**The biaxial strain in the (0001) plane at which TaWMo2Se8 (P3m1) reaches a desired density**

At which biaxial strain in the (0001) plane does the density of TaWMo2Se8 (P3m1) reach 7.92 g/cm³, within 0.03 g/cm³? Calculations with PBE+D3(BJ) in VASP 6.6.1 answer this. Each candidate setting must come from this list: -2, -1, 0, +1 and +2 %.

The first run, at −2 %, gives 8.43 g/cm³. So far the result is too high, and physics points the way: stretching a crystal usually lowers its density. The search therefore tries −1 % and obtains 8.29 g/cm³. Drawing a straight line through the two latest points puts the target near +1.6 %. At +2 %, the nearest setting we can use, the value is 7.90 g/cm³. That meets the target of 7.92 g/cm³ within the tolerance, so no further runs are needed.